**An effective electron mass to order: picking from crystals of space group Cm**

To find which of 12 crystals of space group Cm reaches an effective electron mass of 0.474 mₑ, to within 0.020 mₑ, the candidates go through SCAN calculations in VASP one at a time.

Earlier calculations supply one number per candidate, the band gap:

```
candidate	band gap (eV)
Sc3Al2GaN6	2.69
ScAl3N4	4.27
GaAl3N4	4.09
Al6Sb3As2P	0.80
Al3BN4	4.53
Al3InN4	2.74
ScAl2InO6	2.94
ZnCdSn2O6	1.41
ScIn3O6	2.38
KPTeH2O3	3.45
ScAlIn2O6	2.84
AlInO3	2.65
```

Earlier results for crystals of space group Cm show that those with a larger band gap mostly have a larger effective electron mass. This guides the choice of the next candidate.

1. The first candidate is ScIn3O6, with an effective electron mass of 0.270 mₑ.
2. The value falls short, which calls for a larger band gap. Next comes KPTeH2O3, with 3.45 eV, and it yields 0.661 mₑ.
3. If the last two results are joined by a straight line, the target falls at a band gap of roughly 2.94 eV. Of the remaining crystals, ScAl2InO6 (2.94 eV) is nearest, and it yields 0.474 mₑ.

This is the crystal the search was looking for, found after three runs.